The target is a band gap of 3.8 eV, with a tolerance of 0.1 eV, and the candidates are 10 crystals that contain cadmium. Their band gap is calculated individually with revTPSS in VASP. The formation energy of each candidate is known from earlier calculations and is listed in the following table.

```
candidate	structure	formation energy (eV/atom)
CdSiN2	R-3m	0.469
Cd4Te3Se	P-43m	-0.397
CdS	wurtzite	-0.569
VCd2SbAs4	Pmm2	0.134
Cd2SeS	P4/mmm	-0.497
CdGeN2	R-3m	0.768
CdCN2	R-3m	0.112
CdPbTeSe	R3m	-0.416
Na2CdSe2O6	R-3m	-1.173
CaCdAsBr	Pmm2	-0.851
```

Among crystals that contain cadmium, a higher formation energy has mostly gone with a smaller band gap in earlier results, and the choice is made accordingly. For CdCN2, the first candidate, the calculation gives 2.4 eV. Since the value is too low, the search moves to a lower formation energy and takes CdS (-0.569 eV/atom), which yields 1.3 eV. The result for CdS moved away from the target, contrary to the rule of thumb, so the formation energy alone does not determine the outcome. The search continues. Since the value is too low, the search moves to a lower formation energy and takes Na2CdSe2O6 (-1.173 eV/atom), which yields 3.9 eV. With this result the search among the crystals is complete, after three runs.